Which of these 15 crystals of space group P2_1/c has a volume per atom of 16.212 Å³, within 0.600 Å³? The volume per atom is calculated with MACE-MPA-0 in MACE, one candidate at a time.

The table below gives the known mean atomic mass of each candidate.

| candidate | mean atomic mass (u) |
|---|---|
| SnPS3 | 49.17 |
| BaBiO3 | 78.86 |
| La2ScAlO6 | 44.58 |
| K2SnI6 | 106.48 |
| PdPtSe4 | 102.90 |
| NaMnF4 | 25.65 |
| Pb2O3 | 92.48 |
| La2MgTiO6 | 44.60 |
| TaSbO | 106.24 |
| TaNO | 70.32 |
| Sr2CaWO6 | 49.52 |
| Bi2O3 | 93.19 |
| ZrS2 | 51.78 |
| CaMgO4 | 21.40 |
| RhBi2 | 173.62 |

Earlier results for crystals of space group P2_1/c show that those with a higher mean atomic mass mostly have a larger volume per atom. This helps decide which candidate to try next.

First up is RhBi2. Its volume per atom comes out at 25.363 Å³. Too high. We move to a lower mean atomic mass and try TaSbO (106.24 u), which gives 18.158 Å³. A straight line through the last two results puts the target at a mean atomic mass of about 88.04 u. Of the crystals left, Pb2O3 comes nearest (92.48 u) and gives 16.398 Å³. This crystal is the one we were after, and the search ends.